**AlIn3As2P2 (Pmm2): adjusting the biaxial strain in the (001) plane to obtain a set band gap**

Using HSE06@PBE in GPAW 26.7.0, we searched for the biaxial strain in the (001) plane at which the band gap of AlIn3As2P2 (Pmm2) came to 0.962 eV, within 0.009 eV. For the geometry, structures that had previously been relaxed with PBE were used. The only settings at which runs could be carried out were -3, -1.5, 0, +1.5 and +3 %.

The first setting tried was 0 %, and the result was 1.003 eV. The value was above the target. Since one run could not show the direction, a second run was made at -1.5 %, which gave 1.035 eV. A linear estimate from the last two runs put the target at about +1.9 %. The closest setting available was +1.5 %, and the run there gave 0.959 eV. At +1.5 % the value was 0.959 eV, which met the target. The search took three runs.